### Finding a crystal with a chosen formation energy among crystals that contain mercury

This part records a search among 11 crystals that contain mercury for a formation energy of −0.31 eV/atom, within 0.06 eV/atom. Each candidate was calculated on its own with PBE+U in VASP 6.6.1. The table below lists the volume per atom of each candidate, taken from earlier calculations.

```
candidate    structure  volume per atom (Å³)
Fe2HgO4       I4_1/amd                  12.6
MnCuHgO4          Cmcm                  13.7
Co3Hg3B4O12         R3                  12.8
NiHg2F6       P4_2/mnm                  15.3
MgV3HgO8        P6_3mc                  12.2
NiHgC2O6           R-3                  11.0
Nb2NiHg2O8        C2/c                  13.0
Eu2CuHg8        P4/mmm                  26.7
EuIn3AuHg2        Pmmn                  26.0
EuHgO2          P6_322                  19.1
MnHg4O5           P3m1                  17.6
```

I chose candidates using a trend from earlier results for crystals that contain mercury. Within this group, a larger volume per atom is mostly accompanied by a higher formation energy.

I calculated Fe2HgO4 first. The result was −1.37 eV/atom. Since the result was too low, the next candidate needed a larger volume per atom. I chose EuHgO2, with 19.1 Å³, and got −1.92 eV/atom. The result for EuHgO2 moved away from the target, against the rule of thumb, so the volume per atom is not all that counts here. I carried on with the search regardless. To bring the value up, I turned to a crystal with a larger volume per atom. That was Eu2CuHg8, at 26.7 Å³, which gave −0.26 eV/atom. Since this result is within the tolerance, I stopped here. This is the crystal the search was for.